Which of 12 crystals of three elements has a longitudinal speed of sound of 5.5 km/s, within 0.1 km/s? The longitudinal speed of sound is calculated for one candidate at a time, with PBEsol in the unnamed plane-wave code.

Earlier calculations report the volume per atom for all candidates. The values are collected in the following table.

```
candidate,volume per atom (Å³)
TaNbW2 (F-43m),16.5
Ti3Cu2W (P4/mmm),14.6
Cu2SiTe3 (Imm2),25.4
SrNbO3 (cubic perovskite),13.0
HfTaMo4 (Cmmm),16.4
AlGa3Sb4 (P-4m2),28.7
TiTaGe2 (Amm2),16.1
NbVN2 (Pmm2),9.5
ThNi2P2 (P4/nmm),14.7
LaPdSb2 (P4/nmm),24.8
Ta2WN3 (Amm2),10.4
LiAgCl2 (Pmmn),18.6
```

Earlier results for crystals of three elements show a trend. Those with a larger volume per atom mostly have a lower longitudinal speed of sound. We use this to guide the choice.

NbVN2 is the first candidate. It gives 9.4 km/s. Too high. A crystal with a larger volume per atom is next. Cu2SiTe3 has 25.4 Å³ and gives 4.1 km/s. Too low. A crystal with a smaller volume per atom is next. TaNbW2 has 16.5 Å³ and gives 4.7 km/s. The value falls short of the target. SrNbO3, whose volume per atom is smaller at 13.0 Å³, is calculated next. It gives 7.2 km/s. The result is above the target. The next choice is HfTaMo4, with a larger volume per atom of 16.4 Å³. It gives 5.4 km/s. This crystal meets the target. The search took five runs.